Search for the strain along [010] under uniaxial stress that gives Ga2InN3 (Cm) a target density

The question is at which strain along [010] under uniaxial stress the density of Ga2InN3 (Cm) reaches 6.540 g/cm³, within 0.005 g/cm³. Calculations with PET-MAD-S 1.6 in UPET answer it. Only the settings -3, -2, -1 and 0 % are available for runs.

The first setting is 0 %. It yields 6.474 g/cm³.

Status: the value is too low. Known relation: stretching a crystal usually lowers its density. Next setting: −2 %. Result: 6.537 g/cm³.

The tolerance is met. The search concludes with two runs in total.